Selecting from crystals of space group C2/m by their volumes per atom

Calculations with PBEsol, carried out in VASP 6.6.1 for one candidate after another, are used to find which of 15 crystals of space group C2/m has a volume per atom of 19.6 Å³ within 0.5 Å³.

Each candidate's mean atomic mass is known beforehand and appears in the table below.

```json
[
  {"candidate": "Ru3Sb4", "mean atomic mass (u)": 113},
  {"candidate": "HfV3O8", "mean atomic mass (u)": 38},
  {"candidate": "HfTi3Se8", "mean atomic mass (u)": 79},
  {"candidate": "Hf5P5O2", "mean atomic mass (u)": 90},
  {"candidate": "Li3InCo2O6", "mean atomic mass (u)": 29},
  {"candidate": "La5PN4", "mean atomic mass (u)": 78},
  {"candidate": "Ti2WSi6", "mean atomic mass (u)": 50},
  {"candidate": "Hf3Ti2MoN6", "mean atomic mass (u)": 68},
  {"candidate": "Ru3PbO8", "mean atomic mass (u)": 53},
  {"candidate": "HfGe3O8", "mean atomic mass (u)": 44},
  {"candidate": "Ti5Al3N8", "mean atomic mass (u)": 27},
  {"candidate": "Fe6Ru", "mean atomic mass (u)": 62},
  {"candidate": "PbGeO3", "mean atomic mass (u)": 66},
  {"candidate": "Pb7Te6Se", "mean atomic mass (u)": 164},
  {"candidate": "CoWMo2", "mean atomic mass (u)": 109}
]
```

Among crystals of space group C2/m, a higher mean atomic mass has mostly gone together with a larger volume per atom in earlier results, and the search makes use of this.

1. Calculated first, Ti5Al3N8 has a volume per atom of 9.0 Å³.
2. With the last value too low, Hf5P5O2 is taken next, as its mean atomic mass (90 u) is higher. The calculation yields 16.0 Å³.
3. The linear estimate from the last two results is a mean atomic mass of about 122 u. Closest to this among those left is Ru3Sb4 at 113 u, giving 19.5 Å³.

With this result inside the tolerance, the search among the crystals stops here.